The goal is to find the share of Si replaced by Ge that gives ZrHfCo4Si4 (Cmmm) a lattice parameter c of 5.40 Å, within 0.01 Å. Calculations with PBE in SIESTA are used for this. We were limited to runs at 0, 25, 50, 75 and 100 %.

I started at 50 %. This gives 5.36 Å. So far the value is too low. A single run cannot show the direction. The next run is at 100 %. It gives 5.43 Å. I drew a straight line through the last two results. It meets the target at about 79 %. The nearest setting is 75 %, which gives 5.40 Å. The result matches 5.40 Å within the tolerance. So the search stops after three runs.